For 12 crystals that contain arsenic, the minimum direct gap is calculated successively with WC in GPAW until one is found with a value of 1.357 eV, within 0.060 eV. The atomic positions and cell shapes were taken from earlier relaxations carried out with r2SCAN. The following table lists the candidates together with their mean atomic mass, which is already known.

```
candidate,structure,mean atomic mass (u)
Ga5AsP4,Cm,54.7
GaInAsP,R3m,72.6
YAsO4,I4_1/a,38.0
Na3Ag3As2,R-3m,67.8
Al3AsPN,Imm2,33.5
AlIn2As3,Pm,80.2
CaBe2As2,P-3m1,41.6
GaIn2AsP2,Imm2,72.7
Al2Ga6AsP7,P3m1,47.8
BeSiAs2,I-42d,46.7
SrMg2AsP,P4mm,48.4
GaB2Sb2As,Imm2,68.3
```

Earlier results for crystals that contain arsenic show that those with a higher mean atomic mass mostly have a smaller minimum direct gap, and this tendency guides the choice of candidates. The first calculation concerns BeSiAs2 and yields a minimum direct gap of 0.930 eV. As the result is too low, CaBe2As2 is chosen next, its mean atomic mass of 41.6 u being lower. It produces 1.319 eV. This crystal is therefore the one sought, and the search concludes.